**Transverse speed of sound of CdS (zinc blende) as a function of biaxial strain in the (111) plane**

The task is to find the biaxial strain in the (111) plane at which the transverse speed of sound of CdS (zinc blende) reaches 1.874 km/s, within 0.004 km/s. PBEsol calculations in Quantum ESPRESSO provide the answer. The available runs cover -2.25, -1.5, -0.75 and 0 % and no settings in between.

At 0 %, the first run yields 1.903 km/s. The search opens at the extreme end of the range, and the result there is too high. That leaves settings on one side only. We run −1.5 % next and obtain 1.849 km/s.

The linear estimate from the last two runs puts the target near −0.81 %. We run the closest setting, −0.75 %, and get 1.875 km/s. That result meets the tolerance, and the search ends after three runs.